## Effect of strain along [11-20] under uniaxial stress on the density of LiGaO2 (R-3m), with a target value in view

Question: what strain along [11-20] under uniaxial stress gives LiGaO2 (R-3m) a density of 5.12 g/cm³, within 0.01 g/cm³? The runs below use r2SCAN as implemented in VASP. I can run calculations only at the following settings: -1.2, 0, +1.2 and +2.4 %.

My first run is at +2.4 %. It gives 5.05 g/cm³. The value so far is too low. Since stretching a crystal usually lowers its density, I moved to 0 %, which gives 5.11 g/cm³. That is within the tolerance, so the search ends here.